# Search for a given bulk modulus among crystals that contain gadolinium

The aim is to identify, among 9 crystals that contain gadolinium, a crystal whose bulk modulus is 66.48 GPa within 3.00 GPa. Calculations with PBEsol in VASP are performed on one candidate at a time.

Previous calculations have established the formation energy of each candidate, and these values are summarized in the table.

| candidate | formation energy (eV/atom) |
|---|---|
| GdAg (CsCl type) | -0.2993 |
| GdAs (rock salt) | -1.5581 |
| Gd2O3 (P-4m2) | -3.3698 |
| GdY2N3 (P-3m1) | -1.8416 |
| GdCN2F (Cmcm) | -1.7110 |
| Gd2O3 (P-3m1) | -3.5578 |
| GdZn (CsCl type) | -0.3495 |
| GdP (rock salt) | -1.6401 |
| GdNiSb (half-Heusler) | -0.9340 |

In crystals that contain gadolinium, a higher formation energy has usually been associated with a lower bulk modulus. This observation, limited to crystals that contain gadolinium, guides the order in which candidates are examined. For GdAs, the first candidate, the bulk modulus is found to be 79.16 GPa. Because this value is above the target, the next calculation concerns GdNiSb, whose formation energy is higher, at -0.9340 eV/atom. It returns 97.39 GPa. The calculation for GdNiSb departs from the target rather than approaching it. This indicates that other factors besides the formation energy play a part. The search goes on. Since the value exceeds the target, the search turns to a crystal with a higher formation energy, namely GdAg (-0.2993 eV/atom). The result is 68.55 GPa. With this value the search is complete, as this crystal meets the requirement.